We look among 8 crystals that contain sodium for one with a volume per atom of 28.01 Å³, within 0.60 Å³. The volume per atom is calculated with OFR2 in VASP, one candidate after another.

The mean atomic mass of each candidate is already known and is listed in the table below.

| candidate | mean atomic mass (u) |
|---|---|
| Na2O (rutile) | 20.66 |
| CsNa2As (Heusler) | 63.45 |
| NaNbO3 (P4mm) | 32.78 |
| NaMg4As2P (P4/mmm) | 37.63 |
| CsNa2Bi (Heusler) | 96.97 |
| CsNa2Sb (Heusler) | 75.16 |
| CsNa2P (Heusler) | 52.47 |
| Na2AlGaS4 (I-4) | 33.87 |

Among crystals that contain sodium, a higher mean atomic mass mostly goes with a larger volume per atom, as earlier results show. This tells us which candidates to try first.

We begin with NaMg4As2P, whose volume per atom comes out at 22.78 Å³. To raise the value, the next candidate is CsNa2P, with a higher mean atomic mass, namely 52.47 u. Its result is 26.32 Å³. The linear estimate from the last two results is a mean atomic mass of about 59.55 u. Among the remaining crystals, CsNa2As, with 63.45 u, is nearest, and its value is 27.63 Å³. This is close enough to the target of 28.01 Å³, so this is the crystal we set out to find.